### Finding among crystals that contain silicon a crystal with a target formation energy

Using PBE in the unnamed plane-wave code, we calculated the formation energy of one candidate at a time, looking among 12 crystals that contain silicon for a value of -0.5255 eV/atom within 0.1000 eV/atom.

Earlier calculations had given the volume per atom for every candidate. These values are collected in the following table.

```
candidate            volume per atom (Å³)
BaNa2Si4 (Ima2)                     26.34
Si4Ge3Sn (Pm-3m)                    19.27
LiHgSi12 (P6/mmm)                   30.19
TiSiO4 (P-42_1m)                     9.31
MgCu2SiS4 (P-3m1)                   19.40
Ti3Co2Ni2Si5 (Pmm2)                 14.17
Zr2Si3Ge3C2 (R3m)                   17.70
Pt2Si3 (P6_3/mmc)                   16.27
Si2Ge3Sn3 (Cm)                      28.93
LuScSi2O7 (C2)                      12.29
SiGe3 (P2/m)                        22.85
SiO2 (P3_121)                       13.38
```

For crystals that contain silicon, earlier results indicated that a larger volume per atom mostly went with a higher formation energy. We used this to choose among the candidates.

The search started with TiSiO4. Its formation energy was -2.7316 eV/atom. Since the value was below the target, the search moved to a larger volume per atom with MgCu2SiS4, at 19.40 Å³, which gave -0.3692 eV/atom. Drawing a straight line through the last two results, we estimated that the target lay at a volume per atom of about 18.73 Å³. The closest remaining candidate was Si4Ge3Sn (19.27 Å³), which gave 0.4039 eV/atom. The rule of thumb failed for Si4Ge3Sn, whose result moved away from the target. Since volume per atom evidently did not settle the matter alone, we carried on. Since the last result was too high, a candidate with a smaller volume per atom was taken. For Ti3Co2Ni2Si5 (14.17 Å³), -0.5612 eV/atom was obtained. With the value inside the tolerance around the target of -0.5255 eV/atom, this crystal was the answer, found after four runs.